This exercise finds the biaxial strain in the (001) plane giving Zr2HfMoC2N2 (Cm) a volume per atom of 12.33 Å³, within 0.01 Å³. All runs are MACE-MPA-0 calculations in MACE 0.3.16. The choice of settings is limited to 0, +0.75, +1.5 and +2.25 %.

At 0 %, the first calculation yields 12.23 Å³. It is known that stretching a crystal usually gives it more volume. The value so far is too low, so the next run uses +0.75 %, with a result of 12.33 Å³. With 12.33 Å³ at +0.75 %, the target of 12.33 Å³ is met after two runs.